**Finding a crystal with a wanted bulk modulus among crystals that contain silicon**

The task is to pick from 10 crystals that contain silicon the one whose bulk modulus is 181.98 GPa, to within 5.00 GPa. Each candidate in turn is calculated with BEEF-vdW, using VASP. Earlier calculations give the volume per atom of each candidate:

\begin{tabular}{lr}
\hline
candidate & volume per atom (Å³) \\
\hline
Ca3SiO (Pm-3m) & 21.23 \\
Ca6SiGeO2 (P4/mmm) & 21.40 \\
Ca6SiGeO2 (Fm-3m) & 21.41 \\
MgZn7Si4 (P-43m) & 17.96 \\
RuSiO4 (Cmmm) & 9.42 \\
SiO2 (I-42d) & 15.10 \\
Sr2SiO4 (I4/mmm) & 12.47 \\
TaSi3Ge4 (P-43m) & 23.48 \\
Mg3ZnSi2 (Pn-3m) & 20.45 \\
HfSiS4 (I4\_1/amd) & 21.12 \\
\hline
\end{tabular}

Earlier results for crystals that contain silicon link the two properties: a larger volume per atom usually means a lower bulk modulus. We use this to choose.

1. Starting with Ca6SiGeO2 (P4/mmm), we obtain 56.18 GPa.
2. Since the value is too low, the next candidate has a smaller volume per atom. That is Sr2SiO4, with 12.47 Å³. Its result is 120.58 GPa.
3. That is too low. So we take a crystal with a smaller volume per atom: RuSiO4, at 9.42 Å³. It gives 249.07 GPa.

The search stopped after three runs without a match. The guiding rule and the results place the wanted volume per atom between 9.42 Å³ and 12.47 Å³. No untried crystal lies in this interval. The closest value, 120.58 GPa, belonged to Sr2SiO4.